### The share of Sb replaced by Bi at which Ga3InSb3P (R3m) reaches a given density of states near the Fermi level

The runs below search for the share of Sb replaced by Bi that gives Ga3InSb3P (R3m) a density of states near the Fermi level of 0.168 states/eV per atom, allowing 0.006 states/eV per atom either way. They were done with PBE in VASP. Calculations exist at 0, 33.3, 66.7 and 100 %. Settings in between were not run.

Starting at 33.3 %, the calculation gives 0.089 states/eV per atom. The result lies below the target. To learn which way to go, a second run is made at 0 %, giving 0.057 states/eV per atom. That moved away from the target. The search therefore turns to 100 %, on the other side, which gives 0.170 states/eV per atom. This meets the target of 0.168 states/eV per atom within the tolerance. The search took three runs in total. An interpolation between the runs puts the setting for exactly 0.168 states/eV per atom at about 98.4 %.